Our question: at what biaxial strain in the (001) plane does the density of AlNi (CsCl type) reach 5.96 g/cm³, within 0.01 g/cm³? We answer it with PBEsol calculations in the unnamed plane-wave code. We can only run the calculation at a fixed set of settings. These are 0, +0.75, +1.5 and +2.25 %.

The first run is at 0 %. It gives 6.07 g/cm³. So far the value is too high. Since stretching a crystal usually lowers its density, the search moves to +1.5 %. That run gives 6.01 g/cm³.

From a straight line through the last two results, we expect the target near +2.75 %. The nearest setting on offer is +2.25 %. There we get 5.96 g/cm³. That is within the tolerance, so the search ends.